Finding the strain along [001] under uniaxial stress that gives ZrSi2Ge4SnO16 (Cm) the wanted volume per atom

We want to find the strain along [001] under uniaxial stress that brings the volume per atom of ZrSi2Ge4SnO16 (Cm) to 9.663 Å³, within 0.005 Å³. The volume per atom is calculated with PBEsol, using VASP 6.6.1. Runs are possible at -2.4, -1.6, -0.8 and 0 % and at no other setting.

At 0 %, the first calculation gives 9.764 Å³. With the result too high, the choice of the next setting follows from the fact that stretching a crystal usually gives it more volume. Running -1.6 % gives 9.696 Å³. The straight line through the last two points crosses the target at about -2.38 %. Running at -2.4 %, the closest available setting, gives 9.661 Å³. This is within the tolerance, so the search ends here after three runs.

All of the runs described above appear in the table below, listed in order of execution.

| strain (%) | volume per atom (Å³) |
|---|---|
| 0 | 9.764 |
| -1.6 | 9.696 |
| -2.4 | 9.661 |